Searching crystals of space group C2/m for a target minimum direct gap

The target is a minimum direct gap of 0.53 eV, with a tolerance of 0.10 eV. There are 13 crystals of space group C2/m to choose from. Each minimum direct gap comes from a PBEsol calculation in FLEUR. The crystal structures were relaxed with r2SCAN before these calculations.

The mean atomic mass is already known for each candidate. It is listed below.

| candidate | mean atomic mass (u) |
|---|---|
| Zr3HfO8 | 48.3 |
| MgZnO2 | 30.4 |
| Si3GeO8 | 23.7 |
| Pb3Te2Se | 159.3 |
| NaAuO2 | 63.0 |
| ScInCu2O4 | 43.9 |
| Ca5SeS4 | 40.8 |
| GeSn4PbTe6 | 126.7 |
| Ge3SnO8 | 38.7 |
| Pb2SeS | 131.4 |
| Al3In5N8 | 47.9 |
| ZnGe2O3 | 43.1 |
| TiPt2SnS8 | 67.8 |

The choice of candidate relies on earlier results for crystals of space group C2/m. In those results, the minimum direct gap is mostly smaller where the mean atomic mass is higher.

First, Zr3HfO8 is calculated. It gives 3.60 eV. The value is too high. The next crystal, Pb3Te2Se, has a higher mean atomic mass of 159.3 u. The result is 0.57 eV. This matches the target of 0.53 eV within the tolerance. The search ends with this crystal.